Search over pressure for a chosen volume per atom of BaClF (P4/nmm)

I looked for the pressure that gives BaClF (P4/nmm) a volume per atom of 21.9 Å³, allowing 0.1 Å³ either way. The calculations use r2SCAN+D4 in VASP 6.6.1. The available runs cover 0, 1.5, 3 and 4.5 GPa and nothing in between.

My first calculation is at 0 GPa. It gives 23.1 Å³. At this point the value was too high, and it is known that pressure lowers the volume per atom. Following that, I tried 1.5 GPa, which gave 22.5 Å³. A straight line through the last two runs reaches the target at about 3.0 GPa. The nearest setting available is 3 GPa, which gives 21.9 Å³. This result meets the target within the tolerance, and three runs were enough.